A hunt through crystals of space group P-6m2 for a given mean nearest-neighbour distance

Among 16 crystals of space group P-6m2, we search for one with a mean nearest-neighbour distance of 2.557 Å, within 0.040 Å, calculating each candidate in turn with LDA in GPAW.

The search can draw on the mean atomic mass, known for all candidates and listed below.

| candidate | mean atomic mass (u) |
|---|---|
| Ti6InPb | 76.2 |
| ZnSiN2 | 30.4 |
| TiW2N3 | 76.3 |
| SiGe | 50.4 |
| Cu3Sn | 77.3 |
| Sc2BrNF2 | 37.0 |
| In2SeS | 85.2 |
| Au2PdSn | 154.8 |
| GaInSe2 | 85.6 |
| HfSiC2 | 57.6 |
| TaMoN2 | 76.2 |
| MoBC | 39.6 |
| GeSiC2 | 31.2 |
| Co7Ge4 | 63.9 |
| Ti2Nb3N5 | 44.4 |
| CsBa2PI2 | 115.4 |

Among crystals of space group P-6m2, a higher mean atomic mass mostly goes with a larger mean nearest-neighbour distance, according to earlier results. The search uses this to pick its next candidate.

We begin with GeSiC2, which gives 1.818 Å.

To raise the value, we try In2SeS, with a mean atomic mass of 85.2 u, which is higher. It returns 2.556 Å.

The result meets the target of 2.557 Å, so this crystal is the answer.